Using PBE in VASP, the volume per atom is calculated candidate by candidate until one of the 14 crystals of space group Pnma comes within 0.3 Å³ of 20.3 Å³. Known values of mean atomic mass for all candidates are listed here.

\begin{tabular}{lr}
\hline
candidate & mean atomic mass (u) \\
\hline
TmMnAl3 & 61.0 \\
LaVCuGe & 81.5 \\
YCoO3 & 39.2 \\
MgAgP & 54.4 \\
ErNiPb & 144.4 \\
HfMoSi & 100.8 \\
NbFeSi & 58.9 \\
MoGe2 & 80.4 \\
TbCoGe & 96.8 \\
Mn3InSn & 79.7 \\
TbMgCo & 80.7 \\
Tb2ErFeP2 & 100.5 \\
HoGaCo5 & 75.6 \\
Tm2CrB2 & 82.3 \\
\hline
\end{tabular}

Guided by earlier results for crystals of space group Pnma, the search assumes that a higher mean atomic mass mostly means a larger volume per atom. The first candidate is TbMgCo, and its volume per atom comes out as 19.8 Å³. Too low. The search turns to LaVCuGe, whose mean atomic mass of 81.5 u is higher, and finds 20.5 Å³. This is the crystal that was looked for, so the search ends here.